Finding the biaxial strain in its plane that gives ZrTiPtS6 (single layer) a chosen band gap

Here we look for the biaxial strain in its plane at which the band gap of ZrTiPtS6 (single layer) equals 1.84 eV, within 0.01 eV, based on HSE06 calculations in Quantum ESPRESSO 7.5. The structures used here come from an earlier relaxation with r2SCAN. Runs are available only at the following settings: 0, +0.75, +1.5 and +3 %.

The first run, at 0 %, gives 1.75 eV.

Since the first value, taken at one end of the available settings, was too low, the remaining candidates all lie on a single side. Next comes +1.5 %, and it gives 1.84 eV.

That is within the tolerance of the target, so the search ends after two runs in total.